We look among 9 crystals that contain barium for one whose density of states near the Fermi level equals 0.710 states/eV per atom to within 0.020 states/eV per atom. Each candidate in turn receives a PBE+D3 calculation in CP2K. Earlier calculations give the volume per atom of each candidate, as the following table lists.

```
candidate           volume per atom (Å³)
Ba2CuHgO4 (P4/mmm)                 18.97
BaSi2 (CdI2 type)                  25.05
BaSb2 (P6/mmm)                     36.14
BaAl4 (I4/mmm)                     23.24
Ba3N (P6_3/mcm)                    44.75
BaCd2S3 (Cmmm)                     28.14
BaLi2 (P6/mmm)                     37.79
BaTl2 (P6/mmm)                     35.16
BaCa3O (Pm-3m)                     29.92
```

Earlier results for crystals that contain barium show that those with a larger volume per atom mostly have a higher density of states near the Fermi level. This guides the choice of candidates.

We take BaCd2S3 first and obtain a density of states near the Fermi level of 0.066 states/eV per atom.

The value lies below the target. We therefore choose Ba3N, with a larger volume per atom of 44.75 Å³, and obtain 0.712 states/eV per atom.

The crystal therefore satisfies the condition, and the search stops here.